### Biaxial strain in the (001) plane as a route to a target maximum zone-centre phonon frequency without LO shift in ZrO2 (I4_1/amd)

This search looks for the biaxial strain in the (001) plane at which the maximum zone-centre phonon frequency without LO shift of ZrO2 (I4_1/amd) equals 631.35 cm⁻¹, to within 7.00 cm⁻¹. All runs are done with PBEsol in VASP. A run can be set up at -1.5, 0, +1.5 and +3 %, but not at any other setting.

The search starts at -1.5 %. The result is 650.97 cm⁻¹.

An end setting was tried first, and the value it gave lies above the target. The remaining candidates are therefore all on one side. 0 % is next and yields 617.98 cm⁻¹. The search ends without a match. Between -1.5 % and 0 %, two adjacent settings, the result passes 631.35 cm⁻¹, yet neither lands within the tolerance. 0 % comes closest, giving 617.98 cm⁻¹. Interpolating linearly between them gives a setting of about -0.6 %.